Among 13 crystals of space group P3m1, one with a minimum direct gap of 4.77 eV within 0.20 eV is sought. Each candidate is calculated separately using HSE06@PBE in GPAW. Before the calculations, the structures were relaxed using PBEsol.

Known values of mean atomic mass for each candidate are given in the table.

| candidate | mean atomic mass (u) |
|---|---|
| ZnCdHgTe3 | 126.9 |
| Cd4Pb2SeS5 | 91.9 |
| Cd4Sn2Te3Se3 | 108.9 |
| Hf2Ge3SnO9 | 55.8 |
| CaMg2BiP | 65.7 |
| Zn2SnS3 | 57.6 |
| Mg3BeO4 | 18.2 |
| Zn5CdSe6 | 76.1 |
| AlGa4InAs6 | 72.5 |
| Mg3Zn2CdS6 | 42.4 |
| YInO3 | 50.3 |
| Mg2Zn3BeTe6 | 84.9 |
| Al2SbAs | 62.7 |

Among crystals of space group P3m1, a higher mean atomic mass has mostly gone together with a smaller minimum direct gap in earlier results, and the choice was made accordingly.

1. ZnCdHgTe3 is calculated first. Its minimum direct gap is 0.95 eV.
2. Since the value is too low, the next candidate should have a lower mean atomic mass. Hf2Ge3SnO9 (55.8 u) is chosen and gives 4.77 eV.

The result matches the target of 4.77 eV, so this is the crystal sought. The search took two runs.